## Matching a target volume per atom within crystals of two elements

Search among 8 crystals of two elements for a volume per atom of 19.45 Å³ within 0.60 Å³, calculating one candidate at a time with PBE in the unnamed code.

Candidates and their known mean atomic mass:

| candidate | structure | mean atomic mass (u) |
|---|---|---|
| Mg2Si3 | C2/m | 26.57 |
| Si2Ge3 | P-3m1 | 54.81 |
| Rb2Ir | P4/mmm | 121.05 |
| TlO2 | cubic Laves | 78.79 |
| BiC2 | P6/mmm | 77.67 |
| PtSb4 | Im-3m | 136.42 |
| ZrH4 | P-6m2 | 19.05 |
| PtBr | wurtzite | 137.49 |

The choice is guided by earlier results for crystals of two elements: where the mean atomic mass is higher, the volume per atom is mostly larger.

1. Run 1 is Rb2Ir, with volume per atom at 38.39 Å³.
2. This is too high, so a crystal with a lower mean atomic mass is taken next: Mg2Si3, whose mean atomic mass is 26.57 u. It gives 19.33 Å³.

That meets the target. The search ends with this crystal after two runs.